**Solution: choosing among crystals of three elements by maximum zone-centre phonon frequency without LO shift**

Using HSE06 in the unnamed plane-wave code, we calculate the maximum zone-centre phonon frequency without LO shift of 15 crystals of three elements one by one until we find a maximum zone-centre phonon frequency without LO shift of 706.4 cm⁻¹ within 20.0 cm⁻¹. Before starting, it helps to collect what earlier calculations tell us about the volume per atom of each candidate:

| candidate | structure | volume per atom (Å³) |
|---|---|---|
| BaSnO3 | cubic perovskite | 14.0 |
| BaAsF | Cmcm | 24.3 |
| MgSn2As2 | R-3m | 24.1 |
| Y3CdN | Pm-3m | 22.5 |
| HfTaGe | I4/mmm | 18.3 |
| ZrTiC2 | P-3m1 | 11.5 |
| CdGeP2 | I-42d | 22.5 |
| GeSnP2 | I-42d | 22.5 |
| La3InO | Pm-3m | 26.2 |
| VRuGe | P-6m2 | 13.7 |
| AlWS4 | Cmmm | 18.9 |
| CaPbO3 | R-3 | 14.4 |
| HfCdN2 | P3m1 | 13.6 |
| CaCo2O6 | P-31m | 11.2 |
| Al4Ni3Rh | P4/mmm | 12.1 |

Earlier results for crystals of three elements show that those with a larger volume per atom mostly have a lower maximum zone-centre phonon frequency without LO shift. We use this to decide which candidate to try next. We start with CaPbO3 and obtain 571.9 cm⁻¹. As the value falls short of the target, the next candidate is chosen with a smaller volume per atom. This is CaCo2O6 (11.2 Å³), which yields 709.3 cm⁻¹. So this is the crystal we were looking for.